# Screening crystals that contain sulfur by volume per atom

Target: a volume per atom of 17.32 Å³, within 0.40 Å³. Candidates: 11 crystals that contain sulfur. Each is calculated in turn with PBEsol, using VASP. The mean atomic mass of each candidate is already known:

| candidate | mean atomic mass (u) |
|---|---|
| MgReS4 (P2/m) | 56.5 |
| Hg7Se3S4 (R3m) | 126.4 |
| Hg4PbSe2S3 (I4mm) | 126.4 |
| NbS (NiAs type) | 62.5 |
| Zn6Te5S (C2) | 88.5 |
| Zn2Cd2Hg2Se3S3 (Pc) | 90.8 |
| Ag2BiSbS4 (C2/m) | 84.3 |
| CdSnSeS (P3m1) | 85.5 |
| CdZnS2 (P-6m2) | 60.5 |
| Cd3Pb9Te6SeS5 (Cm) | 133.6 |
| Na2Cd3SeS3 (R3m) | 62.0 |

Since earlier results for crystals that contain sulfur mostly pair a higher mean atomic mass with a larger volume per atom, the search is guided by the mean atomic mass.

For Na2Cd3SeS3, the first candidate, the volume per atom is 25.31 Å³.

To lower the result, the next crystal has a lower mean atomic mass: MgReS4, 56.5 u, giving 17.36 Å³.

This is the crystal sought, and the search stops here after two runs.